**Matching a target minimum direct gap within a set of crystals that contain aluminium**

Sequential PBE calculations in Quantum ESPRESSO are used to identify, among 11 crystals that contain aluminium, a crystal with a minimum direct gap of 1.702 eV within 0.100 eV. Prior values of mean atomic mass for every candidate are given in the table below.

| candidate | structure | mean atomic mass (u) |
|---|---|---|
| AlBAs2 | P3m1 | 46.91 |
| ScAlIn2N4 | P4mm | 44.70 |
| LaSc2AlO6 | P3m1 | 35.18 |
| YAlGa2N4 | P-42m | 38.92 |
| Al5GaN6 | R32 | 24.06 |
| AlIn3As2P2 | Cm | 72.90 |
| AlIn3SbP3 | Amm2 | 73.27 |
| YAl3B2N6 | P3m1 | 22.96 |
| AlIn4As2P3 | R3m | 72.90 |
| AlGaO3 | Cc | 28.94 |
| Al3Ga5N8 | P3m1 | 33.85 |

Among crystals that contain aluminium, previous calculations indicate that those with a higher mean atomic mass mostly have a smaller minimum direct gap, which is used to select the next candidate.

The search starts with Al5GaN6: 2.766 eV. This is above the target, so the next candidate has a higher mean atomic mass: YAlGa2N4, with a mean atomic mass of 38.92 u. It gives 2.054 eV. From a linear fit to the last two results, the target corresponds to a mean atomic mass near 46.27 u. AlBAs2, at 46.91 u, is calculated next: 0.280 eV. Assuming a straight line through the last two results, the target lies at a mean atomic mass of about 40.51 u. ScAlIn2N4 (44.70 u) is closest and yields 0.783 eV. We find no crystal that meets the criterion. The expected mean atomic mass lies between 38.92 u and 44.70 u, as inferred from the computed values and the rule used to select candidates. None of the candidates not yet computed has a mean atomic mass in that range. The closest computed value, 2.054 eV, belongs to YAlGa2N4.